## Screening crystals that contain silver for a wanted value of Young's modulus

I search 13 crystals that contain silver for a Young's modulus of 18.9 GPa, allowing 4.0 GPa. One candidate at a time, I compute the Young's modulus with PET-OMat-S in UPET. The table below shows the volume per atom for every candidate, taken from earlier calculations.

```
candidate,structure,volume per atom (Å³)
Co3Ag3Sn2,R-3m,16.13
Na2Cu3AgCl6,P31m,23.66
ZrTiAg,P4/nmm,19.36
Al2AgAsSe2,I-4m2,24.77
Ni3Ag2Sn2,C2/m,17.50
HfAgGe,I4/mmm,18.38
CoCuAgPt,Pmmm,14.20
AgRhRu2,P3m1,14.78
TiAl2Ag,I-4m2,16.46
Sc2CuAg,Heusler,18.82
AgGaS2,I-42d,22.11
In2NiAg,C2/m,20.42
CuAgAuSn,P3m1,20.25
```

Earlier results for crystals that contain silver show that those with a larger volume per atom mostly have a lower Young's modulus. I use this to choose the next candidate.

1. I start with Ni3Ag2Sn2, whose Young's modulus comes out as 52.1 GPa.
2. The result is above the target. Next I try ZrTiAg, whose volume per atom is larger (19.36 Å³), and obtain 87.8 GPa.
3. This is against the rule of thumb: ZrTiAg lies further from the target. Other factors besides the volume per atom matter, so I keep searching. To bring the value down I need a larger volume per atom, so I calculate Na2Cu3AgCl6 (23.66 Å³) and find 19.1 GPa.

The result is within the tolerance, so this is the crystal I wanted.